Target: a band gap of 1.04 eV, within 0.08 eV, among 14 crystals of space group R3m. Candidates are calculated one at a time with PBE in FLEUR MaX-R8.1. The crystal structures were relaxed beforehand with LDA.

For each candidate the mean atomic mass is known in advance:

<table>
<tr><th>candidate</th><th>mean atomic mass (u)</th></tr>
<tr><td>TiSi4C5</td><td>22</td></tr>
<tr><td>ZnGeN2</td><td>42</td></tr>
<tr><td>Hf2Mo2C3N</td><td>75</td></tr>
<tr><td>ZnCdSe2</td><td>84</td></tr>
<tr><td>Zn2SeS</td><td>60</td></tr>
<tr><td>ZrWSiN</td><td>79</td></tr>
<tr><td>In2CS</td><td>68</td></tr>
<tr><td>Ga2CS</td><td>46</td></tr>
<tr><td>Al2Ga2InN5</td><td>38</td></tr>
<tr><td>GaAlN2</td><td>31</td></tr>
<tr><td>GeSe</td><td>76</td></tr>
<tr><td>Cd2SeS</td><td>84</td></tr>
<tr><td>NaAlSeS</td><td>40</td></tr>
<tr><td>Hg2SeS</td><td>128</td></tr>
</table>

The choice relies on earlier results for crystals of space group R3m: where the mean atomic mass is higher, the band gap is mostly smaller.

First candidate: Al2Ga2InN5. Its band gap is 1.93 eV.

Above target. In2CS, whose mean atomic mass is higher at 68 u, gives 0.00 eV.

From a straight line through the last two points, the target corresponds to a mean atomic mass of about 52 u. Ga2CS, at 46 u, comes nearest among those left and yields 0.85 eV.

That is too low. Next comes a crystal with a lower mean atomic mass: NaAlSeS, at 40 u. It gives 1.08 eV.

This crystal is the one sought. Search complete.